Among 12 crystals that contain tungsten, one with a Debye temperature of 201.1 K ± 10.0 K is to be found. CHGNet 0.3.0 calculations in the chgnet package are made for one candidate at a time.

The volume per atom of each candidate, known from earlier calculations, is listed in the table below.

| candidate | structure | volume per atom (Å³) |
|---|---|---|
| MgZnW2O8 | P2 | 11.5 |
| Zr3WO8 | P1 | 12.3 |
| WP | WC type | 14.4 |
| ZrWO4 | P2/c | 14.4 |
| WMo3O12 | Im-3m | 14.3 |
| WGeO5 | Pmma | 11.4 |
| GaCuW2O8 | P2 | 11.3 |
| ZrWSi2O8 | Pm | 10.3 |
| Al3WMo2O12 | C2/m | 10.5 |
| WSi2 | P6_222 | 13.6 |
| HfWO5 | Pmma | 13.0 |
| TaW2 | Fmmm | 16.8 |

Earlier results for crystals that contain tungsten show that those with a larger volume per atom mostly have a lower Debye temperature. This was used to guide the choice of candidates. HfWO5 is calculated first, and its Debye temperature comes out as 446.8 K. Since the value is too high, a larger volume per atom is looked for. TaW2 (16.8 Å³) is chosen and gives 206.6 K. This crystal is therefore the one that was sought, and the search ends after two runs.